# Which of the crystals of space group I4/m that contain oxygen has the wanted electronic permittivity

Task: among 9 crystals of space group I4/m that contain oxygen, find one with an electronic permittivity of 4.97, within 0.04. The electronic permittivity is calculated one candidate at a time with PBEsol in VASP. Known from earlier calculations, the band gap values of the candidates are as follows.

| candidate | band gap (eV) |
|---|---|
| Ba2CaMoO6 | 2.240 |
| Ba2ZrPbO6 | 2.183 |
| Sr2MgMoO6 | 2.240 |
| Mg2HfTiO6 | 2.582 |
| Mg4ZnO5 | 3.240 |
| Ca2ZnMoO6 | 2.153 |
| Ca2ZnWO6 | 2.957 |
| Sr2TaAlO6 | 3.587 |
| Ca2ZrTiO6 | 2.877 |

The choice rests on earlier results for crystals of space group I4/m that contain oxygen. There, the electronic permittivity is mostly lower where the band gap is larger.

1. First up: Mg4ZnO5. Result: 3.54.
2. Too low. A crystal with a smaller band gap comes next: Ca2ZnMoO6, at 2.153 eV. It gives 5.58.
3. A straight line through the last two results puts the target at a band gap of about 2.478 eV. Closest among those left is Mg2HfTiO6 (2.582 eV), which gives 5.31.
4. Joining the last two results by a straight line points to a band gap of roughly 3.122 eV. Ca2ZnWO6 lies nearest with 2.957 eV and yields 4.96.

That matches 4.97 within the tolerance, so this is the crystal.